### How to find the pressure that gives Si2GeO6 (C222) a wanted band gap

Our question is simple to state: what pressure brings the band gap of Si2GeO6 (C222) to 4.587 eV, to within 0.020 eV? Calculations with PBE in VASP 6.6.1 will tell us. Runs are available at 0, 2, 4, 6 and 8 GPa and at no other settings.

Our starting point is 0 GPa, which gives 4.475 eV. The value from the first run, made at the end of the range, is too low. The remaining settings all lie on one side, so 4 GPa comes next. It yields 4.674 eV. Drawing a straight line through the last two results, we expect the target near 2.3 GPa. We run at 2 GPa, the closest setting we can use, and get 4.584 eV. This is within the tolerance of the target, so the search ends here after three runs.

To close this part, the following table gathers all the runs in the order they were carried out.

| pressure (GPa) | band gap (eV) |
|---|---|
| 0 | 4.475 |
| 4 | 4.674 |
| 2 | 4.584 |